Our question is simple to state: what share of Si replaced by Ge brings the band gap of TiNiSi (half-Heusler) to 0.731 eV, to within 0.006 eV? Calculations with PBEsol in Quantum ESPRESSO 7.5 will tell us. Runs are available at 0, 25, 50, 75 and 100 % and at no other settings.

Starting at 0 %, the calculation returns 0.790 eV. The value from the first run, made at the end of the range, is too high. The remaining settings all lie on one side, so 50 % comes next. It yields 0.730 eV. That is within the tolerance, and no further runs are needed.